The volume per atom of 9 crystals of space group Cc is calculated one candidate at a time, with PET-OMAD-S in UPET, until one reaches 20.154 Å³ within 0.500 Å³.

The candidates and their known mean atomic mass are as follows.

| candidate | mean atomic mass (u) |
|---|---|
| Hf2N2O | 80 |
| Si2Ge3Sn | 65 |
| AlIn3As4 | 84 |
| Zn4Te3S | 85 |
| InAuS3 | 82 |
| SiGeSnN4 | 39 |
| Ti2N2O | 28 |
| AlInS3 | 48 |
| Zr2N2O | 45 |

For crystals of space group Cc, earlier results link a higher mean atomic mass to a larger volume per atom in most cases. The choice follows this rule.

Starting with Hf2N2O gives a volume per atom of 12.278 Å³. The value lies below the target, so Zn4Te3S is chosen for its higher mean atomic mass, 85 u. It yields 25.639 Å³. Too high. Next is a crystal with a lower mean atomic mass: InAuS3, at 82 u. It gives 23.430 Å³. After three runs, no crystal was found. The results so far and the guiding rule place the mean atomic mass of the wanted crystal between 80 u and 82 u. None of the remaining candidates lies in this interval. The nearest value was that of InAuS3, 23.430 Å³.